Which shear strain between [1-100] and [11-20] gives SnSe2 (CdI2 type) a band gap of 0.21 eV? A result within 0.01 eV counts as a hit. Runs are made with PBE+D3(BJ) in VASP. Only a fixed set of settings is available. These are 0, +1.5, +3 and +4.5 %.

A first run at 0 % gives 0.33 eV. The first run used the setting at one end of the range, and its result was too high. Only settings on one side of it are left. The next run uses +3 %. It gives 0.21 eV. The value lies within the tolerance. We stop after two runs.